Target longitudinal speed of sound in crystals of space group Cm

Which of 14 crystals of space group Cm has a longitudinal speed of sound within 0.10 km/s of 6.16 km/s? Candidates are calculated one by one with PET-MAD-S 1.6 in UPET 0.3.1.

For each candidate, the volume per atom from earlier calculations is given below.

```
candidate        volume per atom (Å³)
Cd2Cu4Si2Te3Se5                24.885
ZnCd5TeSe5                     28.696
SiGe4C7                        12.059
Si6GeSn                        22.112
Ga2BiN3                        13.725
ZrSnSe2S2                      25.496
Mg5Zn3Se4S4                    23.153
MgZnHg6Se2S6                   25.691
Al6SbAs3P2                     23.136
Al5Ga3Sb4As4                   26.423
In5SbAs3P                      29.019
Zn2CdHgS4                      22.520
Al3In2Sb2As3                   27.627
Ba4CdSnAs4                     33.402
```

The candidates are crystals of space group Cm. For such crystals of space group Cm, earlier results link a larger volume per atom with a lower longitudinal speed of sound in most cases. The choice relies on this link.

The first calculation, for Zn2CdHgS4, yields a longitudinal speed of sound of 4.16 km/s.

Since the value is below the target, a crystal with a smaller volume per atom is chosen next. This is SiGe4C7 (12.059 Å³), which gives 6.62 km/s.

Fitting a straight line to the last two points gives a target volume per atom near 14.015 Å³. Ga2BiN3, with 13.725 Å³, is the nearest candidate left and gives 5.03 km/s.

Result of the search: no match. To meet the target of 6.16 km/s, the wanted crystal should have a volume per atom between 12.059 Å³ and 13.725 Å³, judging from the computed values and the rule used to choose candidates. No untried candidate lies in this range. The best result was 6.62 km/s, for SiGe4C7.